The target is a volume per atom of 21.81 Å³ with a tolerance of 0.60 Å³, among 9 crystals that contain calcium. Calculations use PBE+D3(BJ) in CP2K 2026.2, one candidate at a time.

The table lists the known mean atomic mass of every candidate.

```
candidate  structure  mean atomic mass (u)
Ca4BiI5       I4/mmm                100.38
CaTl       CsCl type                122.23
Ca2SnPbO6       C2/m                 50.21
Ca5Ge3H       I4/mcm                 46.59
Ca2LiGa      Heusler                 39.20
Ca2PF          P-3m1                 32.53
CaMg2Bi2       P-3m1                101.33
CaSn2PbO6       Pmm2                 58.07
Ca3PbO         Pm-3m                 68.69
```

In earlier results on crystals that contain calcium, the volume per atom was mostly larger for those with a higher mean atomic mass. This trend guides the choice.

The first calculation, for Ca4BiI5, gives a volume per atom of 41.23 Å³. This is too high, so the next candidate has a lower mean atomic mass: Ca2PF, at 32.53 u. It gives 22.11 Å³. With this result, the crystal fits the target of 21.81 Å³, and no further candidates are needed. The search took two runs.